Runs with PBE in Quantum ESPRESSO 7.5 are used to locate the biaxial strain in the (001) plane at which the volume per atom of ZnTe (zinc blende) equals 30.04 Å³, within 0.03 Å³. Only the following settings are open for runs: 0, +0.75, +1.5 and +2.25 %.

Run 1, at 0 %, gives 29.46 Å³. With the value too low, +1.5 % is taken next, since stretching a crystal usually gives it more volume. Obtained: 29.85 Å³. From a linear estimate through the last two points, the target lies at about +2.23 %. The nearest setting available is +2.25 %, which gives 30.04 Å³. That meets the target 30.04 Å³ within tolerance. Search stopped after three runs.

Each of the runs above appears in the following table, earliest first.

\begin{tabular}{lr}
\hline
strain (\%) & volume per atom (Å³) \\
\hline
0 & 29.46 \\
1.5 & 29.85 \\
2.25 & 30.04 \\
\hline
\end{tabular}